Calculations with PBEsol in VASP are used to find the share of Cs replaced by K at which the mean nearest-neighbour distance of CsF (rock salt) comes to 2.777 Å, within 0.020 Å. The available runs cover 0, 12.5, 50, 75 and 100 % and nothing in between.

The first run, at 100 %, gives 2.655 Å. The search began at one boundary of the settings, where the value proved too low. Moving to the only side left, it tries 75 % and finds 2.768 Å. This lies close enough to the target to end the search.